This search looks for the biaxial strain in the (010) plane at which Ni4B3 (Pnma) reaches an in-plane stress of 2.9 GPa, within 0.5 GPa. I ran the calculations with PBEsol in VASP. My runs are restricted to a fixed set of settings, namely -1.6, -0.8, +0.8 and +1.6 %.

At +1.6 %, the first result was 5.2 GPa.

The value so far is too high. Since more stretching needs more tensile stress, I moved to +0.8 %, which gave 2.6 GPa.

The result lies within the tolerance of the target, so no further runs are needed.

Interpolating between the runs, exactly 2.9 GPa would be reached at about +0.892 %.